We look for the strain along [001] under uniaxial stress that brings the transverse strain of CuAgAu2Sn2 (Immm) to -0.367 % (tolerance 0.070 %), calculating with PBE+D3(BJ) in CP2K. The calculations can be run at -1.5, -0.75, +0.75 and +1.5 % and at no other settings.

We start at -1.5 % and obtain 0.641 %. The current result is too high, and a crystal that is stretched in one direction usually shrinks across it. The search therefore moves to -0.75 % and obtains 0.302 %.

A linear estimate from the last two points puts the target near +0.73 %. We run at +0.75 %, the closest setting, and get -0.361 %. The result lies within the tolerance, and the search ends after three runs.